The volume per atom of BaTe (rock salt) was calculated with UPET at the PET-OMat-S level for several values of the biaxial strain in the (110) plane, until a value of 46.306 Å³ was reached within 0.100 Å³. No runs are possible at settings other than -1.5, 0, +1.5 and +3 %.

The first calculation, performed at 0 %, yielded 44.563 Å³.

The value obtained so far was too low. Since stretching a crystal usually gives it more volume, the search moved to +1.5 %, which gave 45.416 Å³.

A linear estimate from the previous two runs suggests +3.1 %. Accordingly, +3 % was chosen as the nearest available setting, yielding 46.281 Å³.

The target of 46.306 Å³ is thus met within the tolerance, and the search was concluded after three runs.

A complete list of the runs, given in the order of execution, is provided in the table below.

| strain (%) | volume per atom (Å³) |
|---|---|
| 0 | 44.563 |
| 1.5 | 45.416 |
| 3 | 46.281 |